## Cs2CdSnBr5Cl (Amm2): finding the pressure that gives the wanted mean nearest-neighbour distance

For Cs2CdSnBr5Cl (Amm2), which pressure gives a mean nearest-neighbour distance of 2.91 Å? A result within 0.01 Å counts. We find out with PBEsol in VASP. Pick from 0, 2, 4 and 6 GPa. Those are the only settings we can run.

First run: at 0 GPa, we get 2.95 Å. With the value too high, we look to what we know: pressure usually brings the atoms closer together. This points to 4 GPa, which gives 2.85 Å.

Using a straight line through the last two runs, we expect the target near 1.6 GPa. The closest setting is 2 GPa, and it gives 2.89 Å. Neither 0 GPa nor 2 GPa gives a result within the tolerance. These two settings sit next to each other, and 2.91 Å lies between what they give. So there is no setting left to try. The nearest result comes from 2 GPa: 2.89 Å. Joining the two results with a straight line gives about 1.3 GPa for the target.

Here are all the runs from above, in the order in which they were done.

| pressure (GPa) | mean nearest-neighbour distance (Å) |
|---|---|
| 0 | 2.95 |
| 4 | 2.85 |
| 2 | 2.89 |